Among 14 crystals that contain ruthenium, we search for one with a degree of spin polarisation near the Fermi level of 99.4 % within 3.0 %, calculating each candidate separately with r2SCAN in the unnamed code. The crystal structures had been relaxed with PBEsol before these calculations.

The mean atomic mass is already known for each candidate and is listed in the table below.

\begin{tabular}{lrr}
\hline
candidate & structure & mean atomic mass (u) \\
\hline
CoRu & R-3m & 80 \\
CoNiPtRu & P4mm & 103 \\
CoRu2Sn & Heusler & 95 \\
CoRu & Pm & 80 \\
TaRuO4 & Cmmm & 58 \\
CoRu & CsCl type & 80 \\
Sr2NbRuO6 & I4/m & 47 \\
Mn3PtRu2Sb3 & P3m1 & 103 \\
GaRu6Sn & P-6m2 & 99 \\
Ti4NiRu5 & P4/mmm & 76 \\
SrRuO3 & I4/mcm & 47 \\
Sr2RuPbO6 & P4/mmm & 58 \\
Sr2HfRuO6 & I4/m & 55 \\
HoRu2Sn2 & I4/mmm & 121 \\
\hline
\end{tabular}

The next candidate was chosen using a trend from earlier results for crystals that contain ruthenium: a higher mean atomic mass mostly goes with a lower degree of spin polarisation near the Fermi level.

Starting with CoRu (CsCl type), the calculated degree of spin polarisation near the Fermi level is 13.9 %.

Too low, so a crystal with a lower mean atomic mass is tried: Sr2NbRuO6, at 47 u, which gives 99.8 %.

The result matches the target of 99.4 % within the tolerance, so this crystal is the one sought.